Among 8 crystals that contain tin, which one has a maximum zone-centre phonon frequency without LO shift of 154.28 cm⁻¹ to within 20.00 cm⁻¹? I find out by calculating candidates one by one with SevenNet-l3i5, in SevenNet.

I list the bulk modulus of each candidate as found in earlier calculations.

| candidate | bulk modulus (GPa) |
|---|---|
| Sc2Sn2O7 (Fd-3m) | 168.8 |
| InRuSn4 (I4/mcm) | 55.1 |
| MgSnP2 (P3m1) | 49.1 |
| Sr2HfSnO6 (P4/m) | 151.5 |
| HfGeSn2O8 (Pm) | 152.9 |
| Co2NiPdSn4 (P-3m1) | 117.4 |
| RbSnF3 (cubic perovskite) | 43.8 |
| Sn3N4 (P6_3/m) | 105.0 |

For crystals that contain tin, earlier results show that a higher maximum zone-centre phonon frequency without LO shift mostly comes with a higher bulk modulus. This guides my choice among the candidates.

A first calculation, for Sc2Sn2O7, gives a maximum zone-centre phonon frequency without LO shift of 738.62 cm⁻¹. That is too high, so I turn to a crystal with a lower bulk modulus: InRuSn4, whose bulk modulus is 55.1 GPa. It gives 142.95 cm⁻¹. This crystal fits 154.28 cm⁻¹, and it ends the search after two runs.